## Screening of crystals of four elements for a specified minimum direct gap

Which of the 10 crystals of four elements has a minimum direct gap of 4.67 eV, within 0.10 eV? To answer this, candidates were calculated one after another with RPBE in VASP 6.6.1.

Prior calculations have established the formation energy of all the candidates, and we summarise them as follows.

```
candidate   structure  formation energy (eV/atom)
SrMgTi2O6       Fm-3m                       -2.63
LaYAl2O6          R32                       -3.09
SrCaTi2O6       Fm-3m                       -2.92
TiAl2PbO6       I-42m                       -2.17
Mg2CdHgSe4       Pmm2                       -0.77
LaScAl2O6         R32                       -3.00
InFe2BiO6          R3                       -1.15
GaBSbP           P3m1                       -0.02
Al2GaInSb4      P-4m2                       -0.17
BaTiAl2O6       I-42m                       -2.48
```

The selection relied on a trend seen in earlier results for crystals of four elements, in which a higher formation energy usually accompanies a smaller minimum direct gap.

TiAl2PbO6 was calculated first, with a minimum direct gap of 1.54 eV.

With the result below the target, the search moved to LaYAl2O6, whose formation energy is lower at -3.09 eV/atom, and obtained 4.63 eV.

As the value lies within the tolerance, this is the crystal sought, found after two runs.